I want to find, among 13 films with (100) faces, one with an electron affinity of 5.4 eV within 0.1 eV. Each candidate is calculated separately with r2SCAN in GPAW.

The table below shows the band gap for every candidate, taken from earlier calculations.

| candidate | crystal structure | film | band gap (eV) |
|---|---|---|---|
| Si5Ge(100) | Imm2 | 3.9 Å, H-capped | 2.35 |
| Zn3Se2S(100) | Cmc2_1 | 17.6 Å | 2.48 |
| In3SbAs2(100) | I-4m2 | 6.6 Å | 0.49 |
| SnPb2Te2Se(100) | Imm2 | 4.4 Å | 1.05 |
| GeSn(100) | Pmna | 4.3 Å, H-capped | 1.75 |
| Hg3Te2Se(100) | I-4m2 | 4.5 Å | 1.29 |
| Cd3TeSeS(100) | Imm2 | 8.7 Å | 1.55 |
| Cs2S3(100) | Cmc2_1 | 15.1 Å | 1.74 |
| CsAuO(100) | Cmcm | 11.6 Å | 1.63 |
| Cs2PdI6(100) | I4/mmm | 13.8 Å | 0.71 |
| K2HBrO(100) | P2_1/m | 12.6 Å | 4.02 |
| AlGa4Sb5(100) | Imm2 | 6.6 Å | 0.29 |
| Mg4HgTe5(100) | I-4 | 10.2 Å | 2.02 |

Among films with (100) faces, a larger band gap has mostly gone with a smaller electron affinity in earlier results, and this guides my choice.

For Mg4HgTe5(100), my first candidate, I obtain 3.8 eV. Since that falls short, I pick Cs2PdI6(100), with the smaller band gap of 0.71 eV. Its result is 5.5 eV. This crystal meets the requirement, and the search ends.